### Adjusting biaxial strain in the (001) plane to reach a chosen strain normal to the plane in SrZr2PbO6 (I-42m)

The question is at which biaxial strain in the (001) plane the strain normal to the plane of SrZr2PbO6 (I-42m) comes to −1.8 %, within 0.2 %. The runs use MACE-MPA-0 in MACE. The choice of setting is limited to -3, -1.5, +1.5 and +3 %.

Run 1 is at −1.5 %. It gives 1.0 %. Result so far: too high. From physics, a crystal that is stretched in a plane usually gets thinner across it. The search therefore continues with +1.5 %, which gives −0.9 %. The last two runs define a straight line. It meets the target near +2.9 %. The closest setting is +3 %, which gives −1.7 %. This is within the tolerance. The search ends.